### Searching among crystals of space group Immm that contain germanium for a crystal with a prescribed bulk modulus

Which of 11 crystals of space group Immm that contain germanium has a bulk modulus of 127 GPa, to within 3 GPa? To answer this, the bulk modulus is calculated candidate by candidate with SevenNet-l3i5, using SevenNet. The starting point is the mean nearest-neighbour distance of the candidates, taken from earlier calculations and given in the following table.

<table>
<tr><th>candidate</th><th>mean nearest-neighbour distance (Å)</th></tr>
<tr><td>Ti2SiGeO8</td><td>1.86</td></tr>
<tr><td>Zr2GeSnO8</td><td>2.00</td></tr>
<tr><td>Zr3GeO8</td><td>2.01</td></tr>
<tr><td>Si3GeO8</td><td>1.79</td></tr>
<tr><td>Hf2SiGeO8</td><td>1.88</td></tr>
<tr><td>RuGe3O8</td><td>1.92</td></tr>
<tr><td>SiGeSn2O8</td><td>1.88</td></tr>
<tr><td>HfGeSn2O8</td><td>1.99</td></tr>
<tr><td>SiGe2SnO8</td><td>1.86</td></tr>
<tr><td>Zr2ZnNiGe2</td><td>2.61</td></tr>
<tr><td>Si6GeSnO16</td><td>1.80</td></tr>
</table>

Earlier results for crystals of space group Immm that contain germanium show that those with a larger mean nearest-neighbour distance mostly have a lower bulk modulus, and this guides the choice of the next candidate.

The calculation for Zr2GeSnO8, the first candidate, yields 191 GPa.

Since the result lies above the target, we turn to a crystal with a larger mean nearest-neighbour distance, namely Zr2ZnNiGe2 at 2.61 Å. It gives 126 GPa.

This crystal thus meets the target within the tolerance, which concludes the search after two runs.